This section determines the biaxial strain in the (0001) plane at which YOF (R-3m) has a strain normal to the plane of 1.189 %, to within 0.200 %, using PET-MAD-S 1.6 calculations in UPET. I could run the calculations only at the following settings: -2.4, -1.2, +1.2 and +2.4 %.

The first run, at +2.4 %, gave -2.351 %. The last result was too low, and because a crystal that is stretched in a plane usually gets thinner across it, the following run used -1.2 %. It returned 1.205 %. This is within the tolerance, so the search ended there after two runs.